Calculations with PBEsol, run in the unnamed code, are made one candidate at a time to find which of 9 films that contain tantalum reaches a density of states at the Fermi level of 0.73 states/eV per atom, within 0.03 states/eV per atom.

The table lists the mean nearest-neighbour distance of each candidate, taken from earlier calculations.

| candidate | crystal structure | film | mean nearest-neighbour distance (Å) |
|---|---|---|---|
| ZrTa(010) | Cmmm | 11.9 Å | 2.854 |
| TiTaSi2(010) | Pmc2_1 | 5.0 Å | 2.485 |
| Ta2Nb3Si5C10(11-20) | – | 8 Å, Ta at the surface | 1.900 |
| HfTi2TaSi4(010) | – | 10 Å, Hf at the surface | 2.475 |
| Ti2TaVSi4(010) | – | 10 Å, V at the surface | 2.450 |
| Ta5Nb(100) | P2/m | 11.3 Å | 2.707 |
| TaNbSe8(110) | P422 | 16.7 Å | 2.503 |
| ScTaRu2(110) | Heusler | 11.1 Å | 2.636 |
| TaNbN2(11-20) | P-6m2 | 10.3 Å | 2.115 |

For films that contain tantalum, earlier results suggest that the mean nearest-neighbour distance and the density of states at the Fermi level tend to rise together. Candidates with a larger mean nearest-neighbour distance are therefore expected to have a higher density of states at the Fermi level. For Ta5Nb(100), the first candidate, the calculated density of states at the Fermi level is 1.12 states/eV per atom. To bring the value down, the search moves to a smaller mean nearest-neighbour distance. With 2.450 Å, Ti2TaVSi4(010) is chosen, and it gives 0.44 states/eV per atom. Next comes TaNbSe8(110), whose mean nearest-neighbour distance of 2.503 Å is closest to the linear estimate of 2.560 Å. Its result is 0.31 states/eV per atom. Contrary to the rule of thumb, TaNbSe8(110) took the value further from the target. The mean nearest-neighbour distance is clearly not all that counts, and the search continues. Since the value is too low, we turn to ScTaRu2(110), with a larger mean nearest-neighbour distance of 2.636 Å. The result is 0.75 states/eV per atom. This crystal is the one that was looked for, and the search ends here.